The task is to pick, from 8 crystals of space group Pnnm, a crystal with a formation energy of −2.651 eV/atom within 0.080 eV/atom. We calculate the formation energy with PET-OMat-S+D3(BJ) in UPET, one candidate at a time.

The mean atomic mass of each candidate is already known and is listed below.

```
candidate,mean atomic mass (u)
OsSe2,116
CaBr2,67
CaCl2,37
RuSe2,86
In4Se3,99
GaTeCl,78
FeSe2,71
CaI2,98
```

The choice is guided by a trend seen in earlier results for crystals of space group Pnnm: a higher mean atomic mass mostly comes with a higher formation energy.

1. A first calculation for GaTeCl yields a formation energy of −0.821 eV/atom.
2. The result is too high. Following the rule of thumb, we pick CaCl2, which has a lower mean atomic mass of 37 u, and obtain −2.703 eV/atom.

This is the crystal we wanted, and the search ended after two runs.